Which of 12 crystals of space group I-4 that contain nitrogen has a band gap of 2.27 eV, within 0.07 eV? We calculate the band gap with PBE in VASP 6.6.1, one candidate at a time.

The following table collects the volume per atom of the candidates, as earlier calculations give it.

```
candidate,volume per atom (Å³)
LiAlSi2N4,9.8
TiSi5N8,10.3
Mg2SiSnN4,12.5
Al2GaBN4,9.6
Si5GeN8,10.0
ZrSi5N8,10.7
MgZnSiSnN4,12.3
HfSi5N8,10.7
ZrSi4GeN8,11.0
AlCuSi2N4,10.0
Al5AsN4,12.5
Zn2SiSnN4,12.1
```

Earlier results for crystals of space group I-4 that contain nitrogen show that those with a larger volume per atom mostly have a smaller band gap, and this guides the choice of the next candidate. The search starts with HfSi5N8, whose band gap comes out as 3.36 eV. This is too high, so the next candidate has a larger volume per atom: MgZnSiSnN4, with 12.3 Å³. It gives 1.63 eV. Too low, so we pick a crystal with a smaller volume per atom, namely ZrSi4GeN8 at 11.0 Å³. It yields 2.27 eV. That matches the target of 2.27 eV, and the search stops after three runs.